## Finding the pressure at which LaScO3 (P3m1) attains a target volume per atom

I searched for the pressure at which the calculated volume per atom of LaScO3 (P3m1) equals 14.159 Å³ within 0.040 Å³. All runs used PBE in VASP. I could run the calculations only at the following settings: 0, 2, 4 and 8 GPa.

I began at 4 GPa, which gave 13.677 Å³. The last result was too low, and because pressure lowers the volume per atom, the following run used 0 GPa. It returned 14.179 Å³. This falls within the tolerance, and the search was complete. An interpolation between the runs places the exact value of 14.159 Å³ at about 0.16 GPa.